Matching a desired effective hole mass within crystals that contain gallium

To find which of 12 crystals that contain gallium has an effective hole mass of 0.78 mₑ within 0.07 mₑ, calculations with r2SCAN in the unnamed plane-wave code were carried out candidate by candidate. Earlier calculations have provided the minimum direct gap for each candidate. These values are given below.

| candidate | structure | minimum direct gap (eV) |
|---|---|---|
| AlGa2As3 | I-4m2 | 1.384 |
| GaCu2BSe4 | I-4 | 1.291 |
| AlGaO3 | I4/mcm | 1.150 |
| Sc3Al3Ga5BN12 | P31m | 2.747 |
| LiGaTe2 | I-42d | 2.185 |
| Ga3In2As2P3 | R3m | 0.588 |
| ScGa2InS6 | Imm2 | 0.564 |
| Ga3In2P5 | R3m | 1.208 |
| Al4GaSb5 | I-4 | 1.678 |
| SrAlGaSe4 | P4/nbm | 2.597 |
| Mg2GaAgS4 | I-42m | 2.723 |
| Al3GaO6 | Cm | 5.020 |

Earlier results for crystals that contain gallium show that those with a larger minimum direct gap mostly have a larger effective hole mass. This relation was used to guide the choice of candidates.

The calculation for Ga3In2As2P3, taken first, gave 0.18 mₑ. This result is too low, so a candidate with a larger minimum direct gap was taken next: GaCu2BSe4, with a minimum direct gap of 1.291 eV. It gave 0.42 mₑ. The two most recent results, joined by a straight line, point to a minimum direct gap of roughly 2.346 eV. LiGaTe2, with 2.185 eV, is the nearest remaining candidate, and its calculation gave 0.36 mₑ. Contrary to expectation, the result for LiGaTe2 lies further from the target, so the minimum direct gap alone is not decisive. Further candidates were then calculated. A crystal with a larger minimum direct gap was needed after this low value, and Sc3Al3Ga5BN12, at 2.747 eV, was calculated, giving 0.75 mₑ. This crystal is thus the one that was looked for, and no further candidates were calculated.